# Search over pressure for a chosen band gap of ZrTiS4 (P-4m2)

This section looks for the pressure that gives ZrTiS4 (P-4m2) a band gap of 0.661 eV, within 0.030 eV. All runs use HSE06+D3(BJ) in the unnamed plane-wave code. A prior relaxation with LDA provided the structures for these calculations. Calculations are available only at 0, 4, 8, 12 and 16 GPa.

At 0 GPa, the first run gives 1.055 eV. A value that is too high came from the first run. That run used a setting at the end of the range. The remaining candidates all lie on one side. 4 GPa comes next. The result is 0.867 eV. The last two runs define a straight line. It meets the target at about 8.4 GPa. The next run is at 8 GPa, the nearest available setting, and gives 0.752 eV. By a straight line through the last two results, the target lies at about 11.2 GPa. Of the available settings, 12 GPa is nearest. It yields 0.648 eV. The tolerance is met. The search took four runs in total.